## Step by step: screening sheets that contain tungsten for their minimum direct gap

Here we search 9 sheets that contain tungsten for one with a minimum direct gap of 1.903 eV, with a tolerance of 0.030 eV. Each step is an LDA calculation in Quantum ESPRESSO for a single candidate. Earlier calculations give the mean nearest-neighbour distance for every candidate, as shown in the following table.

| candidate | form | mean nearest-neighbour distance (Å) |
|---|---|---|
| WS2 | 4 layers | 2.3852 |
| W2SeS3 | single layer | 2.4048 |
| WMoSe4 | single layer | 2.5034 |
| WSeS | turned 180°, S over W | 2.4277 |
| WTe2 | single layer | 2.7252 |
| WMoTe4 | single layer | 2.6999 |
| WTeS | single layer | 2.5033 |
| WMoS4 | single layer | 2.3816 |
| WSe2 | 2 layers | 2.5101 |

Earlier results for sheets that contain tungsten show that those with a larger mean nearest-neighbour distance mostly have a smaller minimum direct gap. We can use this to guide our choice. The first candidate is W2SeS3, and its minimum direct gap comes out as 1.864 eV. To bring the value up toward the target, we try WS2, with a smaller mean nearest-neighbour distance of 2.3852 Å. The result is 1.907 eV. This lies within the tolerance, so the search ends with this crystal.